### Crystals that contain arsenic: search for a set estimated Vickers hardness

Which of 8 crystals that contain arsenic had an estimated Vickers hardness of 3.8 GPa, to within 0.1 GPa, was determined by calculating one candidate at a time with PET-MAD-S 1.6+D3(BJ) in UPET.

The bulk modulus of each candidate was known from earlier calculations and is listed in the table below.

| candidate | structure | bulk modulus (GPa) |
|---|---|---|
| Al4As3P | P-43m | 73 |
| In3As2P | P3m1 | 61 |
| Ga4AsP3 | Pm | 78 |
| Ga3As2P | P3m1 | 70 |
| Ga4SbAsP2 | I-4 | 68 |
| AlGaIn4As6 | Cm | 61 |
| Al3As2P | P3m1 | 73 |
| In3SbAsP | Imm2 | 56 |

Since earlier results for crystals that contain arsenic had mostly paired a higher bulk modulus with a higher estimated Vickers hardness, this relation was used to pick the next candidate.

The search started with Al3As2P, for which the result was 6.4 GPa. The value lay above the target. In3As2P, with a lower bulk modulus of 61 GPa, was calculated next and gave 3.8 GPa. The result matched the target of 3.8 GPa within the tolerance, so this crystal was the one sought.